This section looks for the pressure at which InCuCl4 (P2/m) has a lattice parameter c of 6.17 Å. A deviation of 0.02 Å is allowed. The calculations use PBE+D3(BJ) in Quantum ESPRESSO 7.5. The calculations can only be done at 0, 2, 4 and 8 GPa.

The first run, at 0 GPa, gives 6.39 Å. So far the result is too high. Since pressure usually shortens the lattice parameters, the next setting should be 2 GPa. The run with 2 GPa gives 6.26 Å. Following a straight line through the last two points, the target lies near 3.4 GPa. The next run is therefore at 4 GPa. It gives 6.18 Å. This is within the tolerance. The search is complete.

The next table summarizes the runs. Each row is one run, in the order it was made.

```
pressure (GPa)  c (Å)
0                6.39
2                6.26
4                6.18
```